Which of 11 crystals that contain cadmium reaches an elastic constant C13 of 15.33 GPa within 1.00 GPa? I address this with PET-OMat-S+D3(BJ) calculations in UPET, one candidate after another. The table gives the mean nearest-neighbour distance of every candidate, as obtained in earlier calculations.

```
candidate          mean nearest-neighbour distance (Å)
KCdP (P4/nmm)                                   2.9232
MgZn2Cd2Te5 (R3m)                               2.7085
Cd3HgSeS3 (P3m1)                                2.5558
Cs4CdAsP (R3m)                                  3.1174
Cd4HgS5 (R3m)                                   2.5408
Cd6TeS5 (P31m)                                  2.5602
RbCdP (P4/nmm)                                  2.9597
Cd3HgSe3S (R3m)                                 2.5936
CsCdP (P4/nmm)                                  2.9962
BaCd2AsP (P4mm)                                 2.7586
CdHgCl4 (P-4m2)                                 2.5381
```

I guide the selection by a trend seen in earlier results for crystals that contain cadmium: a larger mean nearest-neighbour distance mostly comes with a lower elastic constant C13. I start with Cs4CdAsP, whose elastic constant C13 comes out as 6.68 GPa. The value lies below the target, so I select RbCdP, with a smaller mean nearest-neighbour distance of 2.9597 Å. I find 16.52 GPa. Following a straight line through the last two results, the target should lie near a mean nearest-neighbour distance of 2.9788 Å. The closest remaining candidate, CsCdP at 2.9962 Å, gives 15.10 GPa. This crystal matches the target of 15.33 GPa within the tolerance, so it is the one I was looking for. The search took three runs.